# Setting the density of PdRuGe2 (Pmn2_1) by varying the biaxial strain in the (100) plane

We search for the biaxial strain in the (100) plane at which the density of PdRuGe2 (Pmn2_1) equals 9.476 g/cm³ within 0.010 g/cm³, using r2SCAN in GPAW. Runs can only be done at -1.5, -0.75, 0, +0.75 and +1.5 %. Nothing in between is available.

A first run at +0.75 % gives a value of 9.519 g/cm³.

The value so far is too high. Since stretching a crystal usually lowers its density, the next run moves to +1.5 %, which gives 9.449 g/cm³.

Neither +0.75 % nor +1.5 %, adjacent among the available settings, gives a result within the tolerance, although their results enclose 9.476 g/cm³. The closer of the two is +1.5 % with 9.449 g/cm³. A linear estimate places the crossing at about +1.21 %.